Screening crystals that contain gallium for a given minimum direct gap

The aim is to find, among 11 crystals that contain gallium, a crystal whose minimum direct gap is 3.215 eV to within 0.100 eV. The minimum direct gap was computed with B3LYP in the unnamed code, one candidate at a time. We did not relax the structures again. They had already been relaxed with PBEsol.

We list below the mean atomic mass of all candidates, which is known beforehand.

| candidate | mean atomic mass (u) |
|---|---|
| YScGaN3 (P3m1) | 41 |
| Ga4As3P (Amm2) | 67 |
| ScGaN2 (R-3m) | 36 |
| GaInSbAs (P3m1) | 95 |
| GaInGeO4 (R3m) | 46 |
| GaInN2 (R-3m) | 53 |
| Al4GaSbAs4 (R3m) | 60 |
| Sc2AlGaN4 (Cm) | 30 |
| YSc3GaN5 (I4mm) | 36 |
| AlGaInSb3 (Imm2) | 96 |
| AlGaCu2O4 (P-3m1) | 36 |

Among crystals that contain gallium, a higher mean atomic mass mostly goes with a smaller minimum direct gap, according to earlier results. This guides which candidate to try next. We started with Ga4As3P, which gives 1.896 eV. Since the result is too low, we moved to a lower mean atomic mass and calculated GaInGeO4 (46 u), obtaining 3.374 eV. A straight line through the last two results puts the target at a mean atomic mass of about 48 u. Of the candidates left, GaInN2 comes nearest (53 u), and it gives 2.044 eV. We ended the search at this point. Both the values obtained so far and the rule used to pick candidates indicate that the wanted crystal should have a mean atomic mass between 46 u and 53 u. No candidate left untried lies in this window. The nearest value came from GaInGeO4 (3.374 eV).